The aim was an in-plane stress of 7.341 GPa for Si2GeN4 (P2_1/m), within 0.800 GPa, by adjusting the biaxial strain in the (001) plane. All runs were PBE calculations in Quantum ESPRESSO. We can run at -2, -1, +1 and +2 %, but not at anything in between or beyond those.

I started at +1 %, which gave 3.925 GPa.

Because more stretching needs more tensile stress, a value that is too low tells you which side of the range to search. I therefore went to +2 % and got 7.645 GPa.

That falls within the tolerance, so no further runs were needed.

Interpolating between the runs, exactly 7.341 GPa would be reached at about +1.92 %.